**On the electron affinity of films with (10-11) faces and the search for a target value**

A crystal with an electron affinity of 0.937 eV within 0.200 eV is sought among 13 films with (10-11) faces. The calculations, performed one candidate at a time, employ PBEsol in the unnamed plane-wave code.

Earlier calculations provide the band gap for every candidate, as summarised in the following table.

| candidate | crystal structure | film | band gap (eV) |
|---|---|---|---|
| Mg3P2(10-11) | P-3m1 | 12.5 Å | 1.4 |
| C(10-11) | R-3 | 10.3 Å, H-capped | 2.9 |
| Hf2CN4(10-11) | P-3m1 | 5.7 Å | 2.7 |
| Si(10-11) | P6_3/mmc | 13.2 Å, H-capped | 0.6 |
| CoAs2O6(10-11) | P-31m | 12.1 Å | 0.3 |
| Sc6TeO12(10-11) | R-3 | 11.8 Å | 2.8 |
| TeS2(10-11) | – | 10 Å, S at the surface | 0.3 |
| Zr2Ge4SO11(10-11) | – | 12 Å, S at the surface | 2.5 |
| CaSnO3(10-11) | R-3 | 13.6 Å | 2.1 |
| TiZnO3(10-11) | R-3 | 16.7 Å | 2.8 |
| MgZn2N2(10-11) | P-3m1 | 5.1 Å | 0.2 |
| Ca2SF2(10-11) | P-3m1 | 9.0 Å | 1.1 |
| GeBi2Te2Se2(10-11) | R-3m | 3.6 Å | 0.3 |

Within films with (10-11) faces, a larger band gap has mostly been found together with a smaller electron affinity in previous results, and this observation informs which candidate is examined next.

For the first candidate, MgZn2N2(10-11), the calculation yields 3.561 eV. The value lies above the target. The next candidate, Hf2CN4(10-11), has a larger band gap of 2.7 eV and gives 2.893 eV. This result is too high, so a crystal with a larger band gap is chosen next: Sc6TeO12(10-11), with a band gap of 2.8 eV. It gives 3.438 eV. For Sc6TeO12(10-11), the value departed from the target against expectation, so the band gap alone does not determine the outcome. The search proceeds nonetheless. With the result too high, C(10-11) is selected for its larger band gap (2.9 eV). Its calculated value is 0.976 eV. Accordingly, this is the crystal in question, and the search ends here.